This example asks at which biaxial strain in the (010) plane the band gap of Al3InO6 (Cm) equals 3.05 eV, to within 0.01 eV. We answer it by calculations in GPAW with PBEsol. Calculations are available only at the following settings: 0, +0.8, +1.6 and +2.4 %.

We start at 0 % and obtain 3.14 eV. Since the first run already sat at one end of the range of settings and its value was too high, the remaining candidates all lie on one side of it. Of these, +1.6 % comes next, and it gives 2.96 eV. If we draw a straight line through the last two results, it meets the target near +0.80 %. We run at +0.8 %, the closest setting available, and obtain 3.05 eV. At +0.8 % we obtain 3.05 eV, which meets the target. In total the search needed three runs.